For SiO2 (rutile), the strain along [100] under uniaxial stress is varied until the band gap equals 5.24 eV within 0.01 eV. Each run is a PBEsol calculation in SIESTA. The accessible settings are limited to -3, -2, -1 and 0 %.

At -1 %, the first result is 5.17 eV. Too low. To establish the direction, the next run is at 0 %, which gives 5.12 eV. Drawing a straight line through the last two points puts the target near -2.4 %. The run at -2 %, the closest available setting, gives 5.25 eV. This is within tolerance of the target, and the search ends.